Target: a mean nearest-neighbour distance of 2.110 Å for TiPbBi2O6 (R3), within 0.001 Å. The setting varied is biaxial strain in the (0001) plane, and each run is carried out with r2SCAN in VASP. The workflow supports runs at the following settings only: -1, 0, +1 and +2 %.

At 0 %, the initial run yields 2.099 Å. At this point the result is too low. It is known that stretching a crystal usually moves its atoms apart, so the search moves to +2 %, obtaining 2.110 Å. The result is close enough to 2.110 Å, and the search stops here after two runs.